The question addressed here is which of 11 crystals that contain chlorine has a band gap of 7.20 eV, within 0.20 eV. The band gap is calculated with r2SCAN in Quantum ESPRESSO, one candidate at a time. All values refer to crystal structures that had been relaxed with r2SCAN+D3(BJ) in an earlier step.

For all candidates, the mean atomic mass is available beforehand. The values are as follows.

```
candidate   structure  mean atomic mass (u)
HCl            Cmc2_1                  18.2
BeCl2            Ibam                  26.6
ZrTiCl8            P2                  42.3
Cd3Br4Cl2         P-1                  80.9
CdCl2            R-3m                  61.1
ZrCl4            P2/c                  46.6
HfCl4            P2/c                  64.1
AuCl3          P2_1/c                  75.8
ZrHfCl8            P2                  55.3
YCl             P-3m1                  62.2
ZnCdBr2Cl2         Cm                  68.1
```

Earlier results for crystals that contain chlorine show that those with a higher mean atomic mass mostly have a smaller band gap. This guides the choice of candidates.

1. A first calculation for HfCl4 yields 4.17 eV.
2. The result lies below the target. Moving to a lower mean atomic mass, the next candidate is BeCl2, at 26.6 u, and it gives 7.14 eV.

Having reached the target after two runs, the search ends with this crystal.